Goal: find the pressure at which the density of Sc2AlP3 (P-6m2) reaches 3.334 g/cm³, within 0.020 g/cm³. Calculated with PET-OMAD-S in UPET 0.3.1. Settings are limited to 0, 2.5, 5 and 10 GPa. Other values cannot be run.

First calculation at 0 GPa gives 3.263 g/cm³. The result is too low. From physics, pressure raises the density. So the search goes to 5 GPa. It gives 3.424 g/cm³. From a straight line through the last two results: about 2.2 GPa. Nearest setting, 2.5 GPa, gives 3.345 g/cm³. This is within the tolerance of the target. The search ends.